Picking a crystal with a given formation energy from crystals of space group Cm that contain nitrogen

Using PBE+D3(BJ) in GPAW, we calculate the formation energy of 12 crystals of space group Cm that contain nitrogen one by one until one comes within 0.03 eV/atom of -0.63 eV/atom. For each candidate the mean atomic mass is already available:

| candidate | mean atomic mass (u) |
|---|---|
| InB2N3 | 30 |
| ScB7N8 | 15 |
| AlB7N8 | 13 |
| B6SbN5 | 21 |
| B7SbN8 | 19 |
| B6PN5 | 14 |
| InB7N8 | 19 |
| AsPI4N2 | 80 |
| NbWN2Cl2 | 63 |
| AlB7P2N6 | 16 |
| NbWBr2N2 | 77 |
| AlB5PN5 | 15 |

Among crystals of space group Cm that contain nitrogen, a higher mean atomic mass has mostly gone together with a higher formation energy in earlier results, which helps guide the choice here.

Our first calculation is for AlB5PN5. The result is -0.88 eV/atom.

That is too low, so we pick a crystal with a higher mean atomic mass next: InB2N3, whose mean atomic mass is 30 u. It gives -0.34 eV/atom.

Drawing a straight line through the last two points, the target should be near a mean atomic mass of 22 u. We take B6SbN5 (21 u), the nearest one left, and get -0.63 eV/atom.

So this crystal matches within the tolerance, and the search stops here.